To answer at which biaxial strain in the (001) plane the density of TaNbAl6 (C2/m) reaches 5.728 g/cm³ within 0.020 g/cm³, runs with PET-MAD-S 1.6 in UPET are carried out. Only the settings 0, +1.2, +2.4 and +3.6 % were available for the runs.

With +2.4 % as the first setting, the result is 5.571 g/cm³.

It is known that stretching a crystal usually lowers its density. With the present value too low, the next run therefore uses +1.2 %, which yields 5.667 g/cm³.

According to a linear estimate from the last two runs, the target lies near +0.4 %. The closest available setting, 0 %, gives 5.767 g/cm³.

No setting reaches the target. The neighbouring settings 0 % and +1.2 % give results on either side of 5.728 g/cm³, but neither lies within the tolerance. The closer of the two is 0 %, with 5.767 g/cm³. A straight line between the two results reaches the target at about +0.5 %.

The complete set of runs, arranged in the order in which they were made, is given in the table that follows.

| strain (%) | density (g/cm³) |
|---|---|
| 2.4 | 5.571 |
| 1.2 | 5.667 |
| 0 | 5.767 |